### How the pressure sets the density of Pd4SiGe3 (Pm)

Using VASP 6.6.1 with r2SCAN, we search for the pressure at which the density of Pd4SiGe3 (Pm) equals 9.1 g/cm³ to within 0.1 g/cm³. Keep in mind that runs are possible at 0, 5, 10 and 20 GPa and at no other settings.

We begin at 0 GPa, which gives 8.8 g/cm³. The result is too low. Physics helps with the next choice here: pressure raises the density. Following this, we move to 5 GPa, which gives 9.1 g/cm³. With this, the target of 9.1 g/cm³ is met within the tolerance, and we stop.